At which strain along [100] under uniaxial stress does the transverse strain of MnCoNi2 (Pmmm) reach -0.117 %, within 0.030 %? I answer this with SevenNet-0 calculations in SevenNet 0.13.0. The settings I can compute are limited to -1, -0.5, +0.5 and +1 %.

My first run is at +1 %. It gives -0.286 %.

Result so far: too low. It is known that a crystal that is stretched in one direction usually shrinks across it, which points to +0.5 %. That run gives -0.131 %.

This result lies within the tolerance of the target, and I stop after two runs.